### The effective hole mass of Si2GeN4 (Pm) as a function of the biaxial strain in the (001) plane

Which biaxial strain in the (001) plane brings the effective hole mass of Si2GeN4 (Pm) to 1.172 mₑ, within 0.005 mₑ, was established by successive PBE calculations with Quantum ESPRESSO 7.5. Calculations are available only at -0.8, 0, +0.8 and +1.6 %, so the search is confined to these settings.

At +1.6 %, the initial run yields 1.132 mₑ. With the first run placed at one end of the range of settings and its result too low, the remaining candidates all lay on one side, and the following run, at +0.8 %, gave 1.147 mₑ. A straight line through the last two results reaches the target at about -0.53 %. The nearest available setting is -0.8 %, which gives 1.239 mₑ. Drawing a straight line through the last two points suggests a setting of about +0.37 %. The calculation at 0 %, the nearest possible value, gives 1.175 mₑ. This lies within the tolerance, and the search ended there.